Selecting from crystals of four elements by band gap

The task was to identify, among 12 crystals of four elements, a crystal with a band gap of 1.67 eV ± 0.10 eV. I calculated candidates one by one using r2SCANh in VASP 6.6.1. The geometries come from a prior relaxation with PBE. I list the candidates with their mean atomic mass, which was available before the search.

| candidate | structure | mean atomic mass (u) |
|---|---|---|
| MgTi2GeO6 | R3 | 28.9 |
| La2LuAlO6 | Pm | 57.6 |
| Ca2TiSnO6 | Amm2 | 34.3 |
| AlGaIn2Sb4 | R3m | 101.7 |
| AlIn3SbP3 | Amm2 | 73.3 |
| Li2BiSbO6 | Amm2 | 44.1 |
| Ca2TiSiO6 | Fm-3m | 25.2 |
| CsCaYTe3 | Cmcm | 107.4 |
| ZrHf2MoO8 | Amm2 | 56.0 |
| Ca2TiSiO6 | P4/mmm | 25.2 |
| Zn2HgSn3P6 | P-4m2 | 72.8 |
| MgCd5Te3S3 | Pm | 88.8 |

I guide the choice by a trend seen in earlier results for crystals of four elements: those with a higher mean atomic mass mostly have a smaller band gap.

I started with Ca2TiSnO6 and obtained 3.92 eV.

The result is above the target. Next came MgCd5Te3S3, with a higher mean atomic mass of 88.8 u, which gave 1.61 eV.

This is the crystal the search was meant to find, and no further candidates need checking.